This section searches 11 crystals of four elements for a minimum direct gap of 1.29 eV ± 0.10 eV. Calculations use PBEsol in the unnamed plane-wave code, one candidate at a time.

For each candidate, the formation energy from earlier calculations is listed below.

| candidate | structure | formation energy (eV/atom) |
|---|---|---|
| LiGaSiSe4 | I-4 | -0.6853 |
| Zr2GeSnO8 | I-4 | -2.6059 |
| ScAl2InN4 | P-42m | -1.0809 |
| Cs2AlCuCl6 | Fm-3m | -1.5501 |
| ZrTi2Pb3O9 | P4/mmm | -2.3877 |
| Ca2ZrHfO6 | Fm-3m | -3.2181 |
| KScHf2O6 | I-42m | -3.1490 |
| Mg2ZnHg3O6 | C2/m | -1.3450 |
| Al3InAsP3 | Pmm2 | -0.4404 |
| Mg2Zn2TeSe3 | R3m | -0.7934 |
| Sr2HfSiO6 | Fm-3m | -3.2121 |

In earlier results for crystals of four elements, formation energy and minimum direct gap mostly move in opposite directions: a higher formation energy means a smaller minimum direct gap. This informs which candidate is tried.

For Mg2Zn2TeSe3, the first candidate, the calculation gives 0.44 eV. The value is too low. Cs2AlCuCl6, whose formation energy is lower at -1.5501 eV/atom, is calculated next and gives 0.64 eV. The result falls short of the target. The next choice, ZrTi2Pb3O9, has a lower formation energy of -2.3877 eV/atom and gives 1.61 eV. The search ended without a match. Based on the results so far and the rule that guided the search, the wanted crystal should have a formation energy between -2.3877 eV/atom and -1.5501 eV/atom. None of the untried candidates lies in that range. The closest result was that of ZrTi2Pb3O9, at 1.61 eV.